Screening of crystals that contain copper for a target Debye temperature

It is to be found which of 11 crystals that contain copper reaches a Debye temperature of 354.72 K to within 9.00 K. For this, r2SCAN calculations in GPAW are run on one candidate at a time. Each candidate is listed below with its mean atomic mass, which was known beforehand.

| candidate | mean atomic mass (u) |
|---|---|
| ZnInCdCuS4 (I-4) | 61 |
| Al3CuAs2S2 (P-4m2) | 45 |
| AlCd2CuTe4 (I-42m) | 103 |
| Al2Cu (I4/mmm) | 39 |
| Li2CuSn (F-43m) | 49 |
| CuBr (rock salt) | 72 |
| ZnBeGaCuS4 (I-4) | 42 |
| TlCuTe2 (P-4m2) | 131 |
| InCd2CuS4 (I-42m) | 66 |
| Mg2AlCuSe4 (I-42m) | 57 |
| Be2GaCuS4 (I-42m) | 35 |

For crystals that contain copper, it is known from earlier results that a higher mean atomic mass mostly goes with a lower Debye temperature. Candidates are chosen with this in mind.

A first calculation was made for Be2GaCuS4, giving 495.15 K. That is too high, so the next candidate should have a higher mean atomic mass: CuBr, with a mean atomic mass of 72 u. It gives 190.70 K. The linear estimate based on the last two results is a mean atomic mass of about 52 u. Since Li2CuSn, with 49 u, comes nearest among the remaining candidates, it was chosen, and 351.80 K was found. Since this crystal meets the target, it is taken as the result of the search, which required three runs.